## The minimum direct gap of crystals that contain aluminium and a search for a set value

We look for a crystal among 10 crystals that contain aluminium with a minimum direct gap of 2.9 eV. A result within 0.1 eV counts. Each candidate is calculated on its own with PBEsol in VASP 6.6.1.

The following table lists the mean atomic mass of the candidates, which is already known.

| candidate | structure | mean atomic mass (u) |
|---|---|---|
| Al5AsP4 | Cm | 33.37 |
| ScAlIn2O6 | R-3 | 39.76 |
| Al3InAs3P | Cm | 56.44 |
| Al2O3 | P3_121 | 20.39 |
| AlGaO3 | Pmn2_1 | 28.94 |
| AlCd2AuSe4 | I-42m | 95.58 |
| Al3Ga2As2P3 | Cm | 46.32 |
| AlPO4 | P-42_1m | 20.33 |
| YAl3In2N6 | P3m1 | 40.29 |
| LaAlSe3 | R-3c | 80.56 |

The choice was guided by earlier results for crystals that contain aluminium. In that group, those with a higher mean atomic mass mostly have a smaller minimum direct gap.

The search begins with YAl3In2N6. Its minimum direct gap is 1.6 eV.

The value is too low, so the next crystal needs a lower mean atomic mass. We try AlPO4 (20.33 u) and get 3.7 eV.

A straight line through the last two results puts the target at a mean atomic mass of about 27.93 u. Of the crystals left, AlGaO3 comes closest, at 28.94 u. It gives 2.5 eV.

Fitting a straight line to the last two results, we expect the target at a mean atomic mass of about 26.07 u. The best match left is Al2O3, with 20.39 u. This gives 3.6 eV.

The search ends here without a match. From the results so far and the search rule, the wanted crystal should have a mean atomic mass between 20.39 u and 28.94 u. None of the untried candidates has a mean atomic mass in this range. The closest result was that of AlGaO3, with 2.5 eV.